Finding a target bulk modulus among crystals of three elements

The task: find, among 17 crystals of three elements, a crystal whose bulk modulus is 205.5 GPa, within 8.0 GPa. Each candidate gets its own PET-OMat-S calculation in UPET.

From earlier calculations, each candidate has the following volume per atom:

| candidate | structure | volume per atom (Å³) |
|---|---|---|
| V6CoRh | Pm-3 | 13.1 |
| CoCu6Pt | P-6m2 | 12.3 |
| TaAl2Co | Fmmm | 14.8 |
| Ti2NiSi6 | I4/mmm | 15.3 |
| SiSn2Pb | Cm | 33.7 |
| Ta3VC4 | C2/m | 10.8 |
| VWO5 | Pmma | 11.7 |
| Rb2PtCl6 | Fm-3m | 29.8 |
| AlCuRu | I4mm | 13.2 |
| HfCr2N3 | I4/mmm | 10.0 |
| TiIn6W | C2/m | 21.1 |
| Mn4GeTe5 | R-3m | 24.9 |
| MnRu3Ge4 | R3 | 14.5 |
| Li4Zr3Ti | I4mm | 21.1 |
| Ta2CrC2 | R-3m | 11.9 |
| AgAu5Pt6 | I4mm | 16.7 |
| MnFeP2 | Cm | 11.6 |

The choice follows a trend seen in earlier results for crystals of three elements. Those with a larger volume per atom mostly have a lower bulk modulus.

Our first choice, CoCu6Pt, yields 152.8 GPa. The result falls short, so we pick HfCr2N3, whose volume per atom is smaller at 10.0 Å³. We obtain 199.8 GPa. So this is the crystal we want. The search takes two runs in total.